This section records a search among 9 crystals that contain oxygen for one with a volume per atom of 12.609 Å³, within 0.200 Å³. Each candidate was calculated in turn with MACE-MPA-0 in MACE 0.3.16.

The table below gives the known mean atomic mass of every candidate.

<table>
<tr><th>candidate</th><th>mean atomic mass (u)</th></tr>
<tr><td>Ba2MnSnO6 (P-3m1)</td><td>54</td></tr>
<tr><td>MgMn2CdO4 (Pm)</td><td>39</td></tr>
<tr><td>BaCaAlRuO6 (F-43m)</td><td>40</td></tr>
<tr><td>Sr2Cu3O5 (Immm)</td><td>45</td></tr>
<tr><td>Mg3BeO4 (Cm)</td><td>18</td></tr>
<tr><td>NiO (rock salt)</td><td>37</td></tr>
<tr><td>Sn2PbO4 (P4_2/mbc)</td><td>73</td></tr>
<tr><td>In2CuSnO6 (P-6m2)</td><td>51</td></tr>
<tr><td>TaSO (Pmn2_1)</td><td>76</td></tr>
</table>

Among crystals that contain oxygen, earlier results show that those with a higher mean atomic mass mostly have a larger volume per atom. I used this to guide the choice.

1. The first candidate is TaSO, and its volume per atom comes out as 15.682 Å³.
2. Too high, so I looked for a lower mean atomic mass and took Ba2MnSnO6 (54 u). The result is 15.693 Å³.
3. Here the result for Ba2MnSnO6 went against the rule of thumb, away from the target. Since the mean atomic mass does not settle it, the search continues. Since the result is too high, the next candidate has a lower mean atomic mass. I chose NiO (37 u), which gives 9.590 Å³.
4. The linear estimate from the last two results is a mean atomic mass of about 45 u. Among the remaining crystals, Sr2Cu3O5 with 45 u is nearest, and its result is 12.739 Å³.

I stopped at Sr2Cu3O5, which gives 12.739 Å³ and so meets the target.